Which of 12 crystals that contain lithium has a refractive index of 2.253, within 0.030? The refractive index is calculated with PBE in VASP, one candidate at a time. For each candidate, the minimum direct gap is already known from previous calculations. The table lists these values.

| candidate | structure | minimum direct gap (eV) |
|---|---|---|
| LiPbIO | C2/m | 2.52 |
| LiMgN | half-Heusler | 2.33 |
| K3LiCr2O8 | P-3m1 | 2.83 |
| LiBeAs | P4/nmm | 1.30 |
| Li2MoSnO6 | R3 | 2.35 |
| LiAgCl2 | P4/mmm | 3.51 |
| NaLi7O4 | P-43m | 4.44 |
| LiO | P-62m | 2.71 |
| SrLi3AlTe4 | P-43m | 1.43 |
| LiNO3 | R3m | 2.55 |
| LiI | rock salt | 4.27 |
| Li8PbO6 | R-3 | 2.46 |

Previous results for crystals that contain lithium suggest a link: a larger minimum direct gap mostly comes with a lower refractive index. The choice of candidates follows this.

Li8PbO6 is calculated first. The result is 1.931.

Since the value is too low, SrLi3AlTe4 is chosen next for its smaller minimum direct gap, 1.43 eV. It gives 2.372.

The value lies above the target, so the next candidate needs a larger minimum direct gap. LiMgN, with 2.33 eV, gives 2.248.

This crystal meets the target, which ends the search after three runs.